We ask which of 10 crystals of space group Amm2 has a longitudinal speed of sound of 3.961 km/s, within 0.100 km/s. The longitudinal speed of sound is calculated with PET-OMat-S in UPET, one candidate at a time.

For every candidate, the mean atomic mass is known in advance and is given in the following table.

| candidate | mean atomic mass (u) |
|---|---|
| La2Ni4Si3Ge | 67 |
| MgZnCd2Se4 | 79 |
| Si5Ge2Sn | 51 |
| FeCoNi6B4 | 43 |
| Zn3GaNi3Pb | 81 |
| TiMoSi3Ge | 50 |
| Zn2Cd2TeSeS2 | 78 |
| AlB3As4 | 45 |
| AlB3P4 | 23 |
| AlB3Sb4 | 68 |

The choice of candidates is guided by earlier results for crystals of space group Amm2, in which a higher mean atomic mass usually came with a lower longitudinal speed of sound. Starting with AlB3As4, we obtain a longitudinal speed of sound of 6.636 km/s. This is too high, so a crystal with a higher mean atomic mass is chosen next: Zn2Cd2TeSeS2, with a mean atomic mass of 78 u. It gives 3.947 km/s. Since this result falls within the tolerance, this is the crystal that was sought, found after two runs.